Goal: a minimum direct gap of 2.2 eV, within 0.2 eV. Candidates: 12 crystals that contain magnesium. Method: GLLB-SC in GPAW, one candidate per run. All structures had been relaxed with PBE first. That is a different method from the one used here.

Known values of the mean atomic mass for all candidates:

```
candidate     structure  mean atomic mass (u)
Mg3Se2S            Imm2                  43.8
BaSr2MgGe2O8      P-3m1                  43.6
CaMgF4           P4/mmm                  23.4
MgHgS2              R3m                  72.3
MgZn2Cd3S6         P3m1                  57.1
MgSn4Se2S3           Cm                  75.3
MgSiN2             P3m1                  20.1
MgO           rock salt                  20.2
Mg3Cd5Te8          Amm2                 103.5
MgZnCd2Se4          I-4                  78.8
Mg3Al2N4           C2/c                  20.3
Mg2CdHgTe4           Cm                 109.0
```

Among crystals that contain magnesium, earlier results link mean atomic mass and minimum direct gap. A higher mean atomic mass mostly means a smaller minimum direct gap. We pick candidates on that basis. First candidate: BaSr2MgGe2O8. Result: 6.8 eV. The result is above the target. We pick a crystal with a higher mean atomic mass. This is MgZnCd2Se4, at 78.8 u. It gives 2.3 eV. So this is the crystal we wanted. It meets 2.2 eV.